Using VASP with PBE+D3(BJ), we calculate the change in volume per atom of 11 antimony-doped crystals that contain selenium one by one until one comes to 0.251 %, within 0.060 %.

Below is the distance to the site's neighbours of each candidate, as obtained in earlier calculations.

```
candidate      crystal structure                      defect  mean distance to neighbours (Å)
Mo2TeSe2S                   P3m1  Sb-doped, cell of 36 atoms                            2.783
Hf3Se2S4                   P-3m1  Sb-doped, cell of 36 atoms                            2.934
HfSeS                       P3m1  Sb-doped, cell of 27 atoms                            2.683
ZrHfSeS3                    P3m1  Sb-doped, cell of 36 atoms                            2.934
Ga6In6TeSe9S2               P31m  Sb-doped, cell of 24 atoms                            2.765
TaWSe4                     P-6m2  Sb-doped, cell of 24 atoms                            2.758
WMo3Se5S3                   P3m1  Sb-doped, cell of 36 atoms                            2.726
Sn5Se9S                     P3m1  Sb-doped, cell of 45 atoms                            2.953
PtSn3Se8                    P2/m  Sb-doped, cell of 24 atoms                            2.776
In4TeSeS2                    R3m  Sb-doped, cell of 32 atoms                            2.838
MoSeS                      P-3m1  Sb-doped, cell of 24 atoms                            2.761
```

In earlier results for antimony-doped crystals that contain selenium, the distance to the site's neighbours and the change in volume per atom mostly moved in opposite directions, with a larger distance to the site's neighbours matching a smaller change in volume per atom. This informs which candidate comes next. Starting with Sb-doped Sn5Se9S, we obtain −0.558 %. To raise the value, the next candidate has a smaller distance to the site's neighbours. This is Sb-doped In4TeSeS2 at 2.838 Å, giving −0.792 %. With Sb-doped In4TeSeS2, the result moved away from the target despite its distance to the site's neighbours. The distance to the site's neighbours is therefore not all that counts, and we continue. Since the value is below the target, we turn to Sb-doped HfSeS, with a smaller distance to the site's neighbours of 2.683 Å. It returns 1.101 %. From the last two results, a linear estimate points to a distance to the site's neighbours of roughly 2.753 Å. Among those left, Sb-doped TaWSe4 is closest with 2.758 Å. It returns 0.214 %. This is within the tolerance, so this crystal is the one sought.